Adjusting the biaxial strain in the (0001) plane to obtain a target density of states near the Fermi level for BaHfAl6Ni4 (P6/mmm)

We searched for the biaxial strain in the (0001) plane that brought the density of states near the Fermi level of BaHfAl6Ni4 (P6/mmm) to 0.56 states/eV per atom, within 0.01 states/eV per atom, using LDA calculations performed with GPAW. These calculations were performed on structures previously relaxed with PBEsol. The grid of settings comprised -2.4, -1.2, 0, +1.2 and +2.4 % only.

The first run, at 0 %, gave 0.59 states/eV per atom. The value was too high. To establish which way to proceed, a second run was carried out at −1.2 %, with the result 0.56 states/eV per atom. This lay close enough to the target of 0.56 states/eV per atom, and the search stopped after two runs.